Searching crystals that contain sulfur for a target shear modulus

Among 11 crystals that contain sulfur, we look for one with a shear modulus of 18.92 GPa within 1.00 GPa. MACE-MPA-0 calculations in MACE handle one candidate after the other.

From earlier calculations, the volume per atom of every candidate is known:

```json
[
  {"candidate": "Be3CuS4", "structure": "P-43m", "volume per atom (Å³)": 15.534},
  {"candidate": "ZnCdHgS3", "structure": "P3m1", "volume per atom (Å³)": 24.471},
  {"candidate": "ZrSO", "structure": "P2_13", "volume per atom (Å³)": 15.649},
  {"candidate": "Zr6FeS2", "structure": "P-62m", "volume per atom (Å³)": 18.340},
  {"candidate": "Sn4Pb2Se5S", "structure": "Cm", "volume per atom (Å³)": 28.093},
  {"candidate": "KFeSeS", "structure": "Cc", "volume per atom (Å³)": 25.237},
  {"candidate": "Pt4Se3S5", "structure": "Cm", "volume per atom (Å³)": 22.008},
  {"candidate": "AlAg2BS4", "structure": "I-4", "volume per atom (Å³)": 19.026},
  {"candidate": "Ca2SeSO6", "structure": "Pmn2_1", "volume per atom (Å³)": 14.648},
  {"candidate": "FeSeS", "structure": "Pmn2_1", "volume per atom (Å³)": 14.804},
  {"candidate": "HfTiS2O2", "structure": "Cmmm", "volume per atom (Å³)": 15.745}
]
```

Earlier results for crystals that contain sulfur show that those with a larger volume per atom mostly have a lower shear modulus. This guides the choice among the candidates.

1. The search begins with HfTiS2O2, which gives 50.15 GPa.
2. To bring the value down, the next candidate is Pt4Se3S5, with a larger volume per atom of 22.008 Å³. It gives 22.68 GPa.
3. A linear estimate from the last two results places the target near a volume per atom of 22.865 Å³. The closest remaining candidate is ZnCdHgS3, at 24.471 Å³, which yields 18.17 GPa.

This is the crystal the search looks for, so the search stops.